The task was to identify which of 13 crystals of two elements has a density of 11.3 g/cm³ within 0.3 g/cm³. The density was computed successively for individual candidates with PBEsol in VASP 6.6.1.

The candidates and their previously known mean atomic mass are as follows.

<table>
<tr><th>candidate</th><th>structure</th><th>mean atomic mass (u)</th></tr>
<tr><td>CoNi6</td><td>C2/m</td><td>58.7</td></tr>
<tr><td>InMo3</td><td>P4/mmm</td><td>100.7</td></tr>
<tr><td>FeRu3</td><td>Cu3Au type</td><td>89.8</td></tr>
<tr><td>CdP4</td><td>P2_1/c</td><td>47.3</td></tr>
<tr><td>Si5Sn</td><td>Pm</td><td>43.2</td></tr>
<tr><td>VF3</td><td>R-3c</td><td>27.0</td></tr>
<tr><td>VSi2</td><td>P6_422</td><td>35.7</td></tr>
<tr><td>Sc2C</td><td>P-3m1</td><td>34.0</td></tr>
<tr><td>NiGe</td><td>P6/mmm</td><td>65.7</td></tr>
<tr><td>CoRu</td><td>P3m1</td><td>80.0</td></tr>
<tr><td>GaN</td><td>WC type</td><td>41.9</td></tr>
<tr><td>SiO2</td><td>P2_13</td><td>20.0</td></tr>
<tr><td>Pd3Sn</td><td>Fm-3m</td><td>109.5</td></tr>
</table>

Earlier results for crystals of two elements show that those with a higher mean atomic mass mostly have a higher density. This trend was used to guide the choice among the candidates.

1. The search started with Sc2C, whose density comes out as 3.2 g/cm³.
2. Since the result is too low, InMo3, whose mean atomic mass is higher at 100.7 u, was calculated next, giving 10.0 g/cm³.
3. With the value below the target, the search moved to Pd3Sn, a crystal with a higher mean atomic mass (109.5 u), which gives 11.5 g/cm³.

With 11.5 g/cm³, Pd3Sn meets the target of 11.3 g/cm³ after three runs.